### Finding among films that contain strontium a crystal with a given ionisation energy

Among 11 films that contain strontium, the workflow searches for one with an ionisation energy of 5.59 eV within 0.20 eV. The ionisation energy is obtained from HISS calculations in the unnamed plane-wave code, one candidate at a time. The crystal structures used here were relaxed beforehand with HSE06.

Earlier calculations provide the band gap for every candidate, as shown in the following table.

```
candidate,crystal structure,film,band gap (eV)
SrS3(100),Aea2,13.5 Å,2.69
SrAlGaSe4(100),P4/nbm,7.7 Å,3.83
SrTa2O6(11-20),P-31m,10.6 Å,6.68
Sr2MgSb2(100),Cmc2_1,4.7 Å,1.11
SrB2C2(101),I4/mcm,8.9 Å,1.42
Sr2TiO4(100),I4/mmm,3.9 Å,4.63
SrGeF6(001),Fm-3m,12.6 Å,9.36
Sr2SnO4(110),Cmce,10.4 Å,4.58
SrMg2As2(10-11),P-3m1,16.9 Å,2.32
SrCa4O5(010),C2/m,6.8 Å,3.85
Sr2ZnAsP(110),Cmc2_1,12.2 Å,1.43
```

In earlier results for films that contain strontium, the ionisation energy mostly rises with the band gap, so that a larger band gap goes with a higher ionisation energy. The candidates are chosen accordingly.

The first crystal to be calculated is SrAlGaSe4(100), and the result is 7.10 eV.

To bring the value down, the next candidate should have a smaller band gap. The choice is SrMg2As2(10-11), at 2.32 eV, which gives 4.33 eV.

The last two results, joined by a straight line, meet the target at a band gap of about 3.01 eV. Of the remaining crystals, SrS3(100) (2.69 eV) is closest. It gives 5.41 eV.

With this result inside the tolerance, the crystal is identified, and the workflow stops after three runs.